Tuning the band gap of Mg2SiGeN4 (Pc) by strain along [100] under uniaxial stress

Mg2SiGeN4 (Pc), band gap. Want 5.73 eV, within 0.01 eV. Will scan strain along [100] under uniaxial stress. PBE0 calculations in VASP. Before these runs, all structures were relaxed with LDA. Settings are limited to 0, +0.75, +1.5 and +2.25 %. Other values cannot be run.

Initial setting 0 %. Got 5.83 eV. Too high at the first run, which sat at the edge of the settings. So we can only go one way. The next run uses +0.75 %. Result: 5.80 eV.

A line through the last two points hits the target near +2.50 %. Closest option is +2.25 %. Got 5.74 eV. Close enough to 5.73 eV. Search done after three runs.